## Search among crystals of three elements for a crystal with a specified maximum zone-centre phonon frequency without LO shift

We searched 12 crystals of three elements for a crystal whose maximum zone-centre phonon frequency without LO shift equals 294 cm⁻¹ to within 10 cm⁻¹, calculating one candidate at a time with MACE-MPA-0 in MACE.

For all candidates, the mean atomic mass had been determined previously. The values are listed below.

| candidate | mean atomic mass (u) |
|---|---|
| SrMgS2 (R-3m) | 44.01 |
| ZrHf4N5 (I4/m) | 87.52 |
| Cr2Fe2C (P4/mmm) | 45.54 |
| GaInSb2 (P3m1) | 107.02 |
| AlPtMo6 (Pm-3) | 99.72 |
| Nb2FeRu (P4/mmm) | 85.68 |
| Fe3Co3Ni4 (P4mm) | 57.91 |
| SrMnIn2 (I4/mmm) | 93.05 |
| LiSbTe2 (R-3m) | 95.97 |
| Fe4HgPb (P-6m2) | 105.19 |
| Zn3TeO2 (Imm2) | 59.29 |
| Sc5FeSb3 (P6_3/mcm) | 71.77 |

For crystals of three elements, previous results indicated that a higher mean atomic mass was mostly accompanied by a lower maximum zone-centre phonon frequency without LO shift. This trend was used to choose the next candidate. The first candidate was Cr2Fe2C, for which the maximum zone-centre phonon frequency without LO shift came out as 663 cm⁻¹. The result was too high, so a crystal with a higher mean atomic mass was chosen next: AlPtMo6, with a mean atomic mass of 99.72 u. It gave 299 cm⁻¹. This matched the target of 294 cm⁻¹ within the tolerance, so this crystal was the one being looked for.